The question here is which biaxial strain in the (001) plane brings the maximum atomic spin moment of Mn2Au (Fmmm) to 3.072 μB, with a tolerance of 0.005 μB. The runs were done with PBEsol in GPAW 26.7.0. Only the settings -1, 0, +1 and +2 % are available for runs.

The first run, at 0 %, gives 3.036 μB. This is too low, and one run does not tell us which way to go. A second run at −1 % gives 2.995 μB.

A straight line through the last two runs reaches the target at about +0.9 %. The nearest available setting is +1 %, which gives 3.069 μB. That is close enough to the target of 3.072 μB, and the search stops.